# Screening crystals of space group P-4m2 for a given band gap

The goal is a crystal with a band gap of 1.426 eV. A deviation of up to 0.030 eV is accepted. There are 8 crystals of space group P-4m2 to choose from. We calculate them one by one with PBEsol+D3(BJ) in Quantum ESPRESSO. Earlier calculations provide the volume per atom for each candidate, as listed in the table.

```
candidate  volume per atom (Å³)
GaAlAs2                    22.2
GaAlSb2                    27.9
ZnCdSe2                    24.3
CsLiSnN2                   18.4
GaAlP2                     19.8
ZnCdTe2                    29.8
CdZnS2                     21.1
GaAlN2                     10.8
```

The choice follows a trend seen in earlier results for crystals of space group P-4m2. Those with a larger volume per atom mostly have a smaller band gap.

The search begins with GaAlSb2, which gives a band gap of 0.480 eV. This is too low. So a crystal with a smaller volume per atom is next: CdZnS2, with a volume per atom of 21.1 Å³. It gives 1.442 eV. This is the crystal that was looked for. The search took two runs.